**Finding the pressure at which Ta2O5 (Pmmm) reaches a set density**

This search looks for the pressure at which the density of Ta2O5 (Pmmm) equals 8.00 g/cm³ within 0.02 g/cm³. Each run is a PBEsol calculation in the unnamed plane-wave code. In this workflow I am limited to the settings -1, 0, 0.3, 0.7, 1.5, 5 and 7.5 GPa.

My first run is at 5 GPa and gives 8.24 g/cm³. The value so far is too high. Since pressure raises the density, I moved to 0.3 GPa, which gave 8.07 g/cm³. The straight line through the last two results crosses the target at about -1.64 GPa. At the nearest setting, -1 GPa, I get 8.01 g/cm³. The search is complete after three runs, as the result falls within the tolerance.